Finding the biaxial strain in the (001) plane that sets the volume per atom of TaAlO4 (Pbcn)

At what biaxial strain in the (001) plane does the volume per atom of TaAlO4 (Pbcn) reach 9.958 Å³, to within 0.010 Å³? We answer this with calculations using PET-MAD-S 1.6 in UPET. Only the settings -1, -0.5, 0, +0.5 and +1 % can be computed. Intermediate values are not available.

We begin at +1 % and obtain 10.137 Å³. As the current value is too high and stretching a crystal usually gives it more volume, the search moves to +0.5 %. This gives 10.079 Å³. A straight line through the last two runs reaches the target at about -0.54 %. The nearest available setting is -0.5 %, which gives 9.962 Å³. The value is now close enough to 9.958 Å³, and no further runs are needed.

All of the calculations discussed so far are summarised below, in the order in which they were made.

| strain (%) | volume per atom (Å³) |
|---|---|
| 1 | 10.137 |
| 0.5 | 10.079 |
| -0.5 | 9.962 |